### Finding the biaxial strain in the (001) plane that gives K4SnS4 (P-43m) a chosen density

The aim is a density of 2.504 g/cm³ for K4SnS4 (P-43m), within 0.005 g/cm³, and the setting to vary is the biaxial strain in the (001) plane. Each run is a PET-MAD-S 1.6 calculation in UPET 0.3.1. For this question I work with the settings -1.5, -0.75, 0, +0.75 and +1.5 % only, because those are the ones at which a run can be done.

Starting at +1.5 %, I find 2.394 g/cm³.

The current result is too low. I use the fact that stretching a crystal usually lowers its density, so 0 % is the natural next step. It gives 2.449 g/cm³.

The linear estimate from the last two runs is about -1.50 %. The nearest setting I can use is -1.5 %, and there I obtain 2.503 g/cm³.

That meets the target 2.504 g/cm³ within the tolerance, and I stop.